The target is a mean nearest-neighbour distance of 2.312 Å for Si2AsP (single layer), within 0.001 Å, and the setting to be found is the biaxial strain in its plane. All runs use SevenNet-l3i5 in SevenNet. Calculations can be run only at the following settings: -2, -1, 0, +1 and +2 %.

The first run, at 0 %, gives 2.310 Å. The value so far is too low. Since stretching a crystal usually moves its atoms apart, the next run moves to +2 %, which gives 2.322 Å.

The results at 0 % and +2 % bracket the target. A run at +1 %, between them, gives 2.316 Å. Between 0 % and +1 %, two adjacent settings, the result passes through 2.312 Å, yet neither setting lands within the tolerance. The closest result is 2.310 Å, from 0 %. A linear estimate places 2.312 Å at roughly +0.3 %.